Among 12 films that contain phosphorus, the search looks for a work function of 4.763 eV, allowing 0.050 eV. Each candidate is calculated separately with PBEsol in GPAW.

Earlier calculations give the mean nearest-neighbour distance of each candidate:

```
candidate,crystal structure,film,mean nearest-neighbour distance (Å)
Hf4NiP(101),P4/mcc,4.0 Å,2.59
ZrCuSiP(100),P4/nmm,5.3 Å,2.43
PdP2(001),C2/c,9.9 Å,2.23
Na3P(10-10),P6_3/mmc,12.8 Å,2.75
Ta3As2P(010),Imm2,10.2 Å,2.52
TaNbAsP(010),Cm,5.1 Å,2.47
Ta2NbP3(10-10),P-62m,4.9 Å,2.49
CoP(001),–,"11 Å, P at the surface",2.18
CdSnAsP(11-20),R3m,6.4 Å,2.55
V3P2Se(10-10),–,"8 Å, Se at the surface",2.34
MoAsP(010),Cmc2_1,11.5 Å,2.37
Ta3BiAs2P3(100),–,"12 Å, Bi at the surface",2.57
```

The choice of the next candidate follows a trend from earlier results for films that contain phosphorus: where the mean nearest-neighbour distance is larger, the work function is mostly smaller.

The search starts with ZrCuSiP(100), which gives 4.694 eV.

This is too low, so the next candidate has a smaller mean nearest-neighbour distance: MoAsP(010), with 2.37 Å. It gives 4.788 eV.

This matches 4.763 eV within the tolerance. The search ends here.